We search 9 crystals of space group P6_3/mmc for a band gap of 1.2 eV, within 0.1 eV, calculating one candidate after another with HSE06 in VASP. Before these calculations, the structures had been relaxed with r2SCAN+D3(BJ).

Here is the mean atomic mass of every candidate, which we know beforehand.

| candidate | mean atomic mass (u) |
|---|---|
| InS | 73.4 |
| GeC | 42.3 |
| InSe | 96.9 |
| InTe | 121.2 |
| RuSe2 | 86.3 |
| WS2 | 82.7 |
| RuS2 | 55.1 |
| MoS2 | 53.4 |
| BiI | 167.9 |

Among crystals of space group P6_3/mmc, a higher mean atomic mass has mostly gone with a smaller band gap in earlier results. That guides which candidate we try.

First up is InS, which gives 1.7 eV. Too high, which points to a higher mean atomic mass. InSe, at 96.9 u, gives 1.2 eV. That matches the target 1.2 eV within the tolerance, so this is the crystal we wanted.